How we set the maximum zone-centre phonon frequency without LO shift of Zr3HfO8 (I-42m) by changing the pressure

The question was at which pressure the maximum zone-centre phonon frequency without LO shift of Zr3HfO8 (I-42m) would reach 714.61 cm⁻¹, within 1.00 cm⁻¹, and we answered it with PBEsol calculations in the unnamed plane-wave code. Only the settings 0, 3, 6 and 12 GPa are admissible for the calculations.

We opened with a run at 0 GPa. It returned 691.20 cm⁻¹. That first run, at the outermost setting, gave a value that was too low. Nothing lay past it, so we went the other way to 6 GPa, and the result was 702.68 cm⁻¹. The linear estimate from the last two runs put the target at about 12.2 GPa, so we went to 12 GPa, the nearest available setting. That gave 713.96 cm⁻¹. This was close enough to 714.61 cm⁻¹, so no further runs were needed.